The question addressed was which of 13 crystals of space group I4/mmm attains a formation energy of −0.374 eV/atom, within 0.090 eV/atom. The formation energy was calculated successively for single candidates, using PBEsol with Quantum ESPRESSO.

The table below gives the mean nearest-neighbour distance of each candidate, as obtained in earlier calculations.

| candidate | mean nearest-neighbour distance (Å) |
|---|---|
| TiNb2N3 | 2.1295 |
| Nb2Mo3 | 2.7358 |
| TiAl2Mo | 2.7177 |
| HfCo2Si2 | 2.3405 |
| Sr4As2O | 2.7143 |
| La2AuO4 | 2.2576 |
| Hf3TiH8 | 1.9620 |
| TlCu2S2 | 2.5052 |
| Hf2Mo3N5 | 2.1314 |
| ZrFe2Si2 | 2.3571 |
| Zr2TiN3 | 2.1701 |
| Ba3Sn2O7 | 2.2316 |
| Ta2CuRu | 2.7427 |

Since, for crystals of space group I4/mmm, a larger mean nearest-neighbour distance has mostly been accompanied by a higher formation energy in earlier results, candidates are chosen with this in view. For Sr4As2O, calculated first, the result was −1.655 eV/atom. A result below the target was obtained, so Ta2CuRu was selected, having a larger mean nearest-neighbour distance of 2.7427 Å. The calculation gave −0.074 eV/atom. The value exceeds the target. Accordingly, TiAl2Mo, whose mean nearest-neighbour distance is smaller at 2.7177 Å, was calculated next and yielded −0.325 eV/atom. The target of −0.374 eV/atom is thus met within the tolerance, and the search is concluded after three runs.